Electronic permittivity among crystals of space group Pnma that contain hydrogen

Problem: which of 11 crystals of space group Pnma that contain hydrogen has an electronic permittivity of 4.27, to within 0.08? We calculate the electronic permittivity with PBEsol in VASP 6.6.1, one candidate at a time. Previous calculations have already given the band gap of all candidates, summarised below.

```
candidate,band gap (eV)
Li2HIO,4.340
MgH2,1.715
BaH2,2.534
Li2HClO,5.162
ScHO2,4.678
CaH2,2.803
GaHO2,3.586
SrH2,2.857
AlHO2,5.916
YHO2,4.873
YbH2,2.539
```

For crystals of space group Pnma that contain hydrogen, earlier results suggest a simple rule: a larger band gap usually means a lower electronic permittivity. We let this rule steer the search. The first candidate is YbH2, and its electronic permittivity comes out as 4.80. That is too high, so the next candidate has a larger band gap: GaHO2, with 3.586 eV. It gives 3.79. From the last two results, a linear estimate gives a band gap of about 3.088 eV. Among the crystals not yet calculated, SrH2 is closest with 2.857 eV. Its result is 4.33. So this is the crystal we were looking for.